Which of these 10 crystals that contain carbon reaches a shear modulus of 152 GPa, within 6 GPa? We find out by running PBEsol in the unnamed plane-wave code on one candidate after another. Here is the formation energy for each candidate, taken from earlier calculations.

| candidate | structure | formation energy (eV/atom) |
|---|---|---|
| LaRuC | P4/nmm | -0.0453 |
| VSiC2 | P6_3mc | 0.1037 |
| Hf2TiC2N | P-3m1 | -1.3048 |
| TiTaNb2C4 | I-4m2 | -0.7540 |
| WMoGeC | P3m1 | -0.0019 |
| TiWC | I-4m2 | -0.4238 |
| Zr2Nb2CN | P4mm | -0.7128 |
| Ti3Al3C5 | P6_3/mmc | -0.5122 |
| Hf2NbCN2 | P-3m1 | -1.3786 |
| HfTa3C4 | Pmmm | -0.7838 |

Earlier results for crystals that contain carbon show that those with a higher formation energy mostly have a lower shear modulus. We use this to guide the choice.

1. First up is LaRuC, with a shear modulus of 35 GPa.
2. Since the result is below the target, we pick HfTa3C4, with a lower formation energy of -0.7838 eV/atom. Result: 227 GPa.
3. The last two results, joined by a straight line, suggest a formation energy of about -0.4953 eV/atom. Nearest among the rest is Ti3Al3C5 with -0.5122 eV/atom, and it comes out at 155 GPa.

That matches 152 GPa within the tolerance, so this crystal is our answer.